### On the uniaxial strain along z required for a prescribed volume per atom of Al2O3 (corundum)

The question addressed here is at which uniaxial strain along z the volume per atom of Al2O3 (corundum) reaches 8.70 Å³, within 0.01 Å³. It is answered by PBE calculations in the unnamed code. Within the present scheme, calculations are possible exclusively at -3, -2.25, -1.5, -0.75 and 0 %.

At 0 %, the first calculation yields 8.76 Å³.

The current value is too high. It is known that stretching a crystal usually gives it more volume. The search therefore moves to -0.75 %, which yields 8.70 Å³.

With this result inside the tolerance, the search ends.